This search sought the share of Ge replaced by C giving SiGe4Sn3 (P-43m) a density of 5.76 g/cm³, within 0.04 g/cm³. All runs used PBE with the unnamed code. Runs were possible only at 0, 25, 50, 75 and 100 %.

A first calculation at 25 % returned 5.33 g/cm³. The value was below the target. With a single run the direction was unknown, so a second run followed at 50 %, giving 5.63 g/cm³. The value approached the target without reaching it, so 75 % was tried next. It returned 5.85 g/cm³. The search ended without a match. Neighbouring settings 50 % and 75 % bracketed 5.76 g/cm³, yet both missed the tolerance. 75 % came nearest with 5.85 g/cm³, and a straight line between the two results crossed the target near 65 %.

The table below records every run from this study in the order it was carried out.

| share replaced (%) | density (g/cm³) |
|---|---|
| 25 | 5.33 |
| 50 | 5.63 |
| 75 | 5.85 |